## The lattice parameter a of Ti2TaNbCo8 (R3m) as a function of pressure

I looked for the pressure at which Ti2TaNbCo8 (R3m) has a lattice parameter a of 4.672 Å, allowing 0.002 Å either way, and used PBE in VASP 6.6.1 for every run. The available settings are 0, 2.5, 5 and 7.5 GPa. No runs are possible between or beyond these values.

The search began at 5 GPa, with a result of 4.687 Å.

The value so far is too high. Since pressure usually shortens the lattice parameters, I moved to 7.5 GPa, which gave 4.672 Å.

Since this lies within the tolerance, no further runs were needed. The search took two runs in total.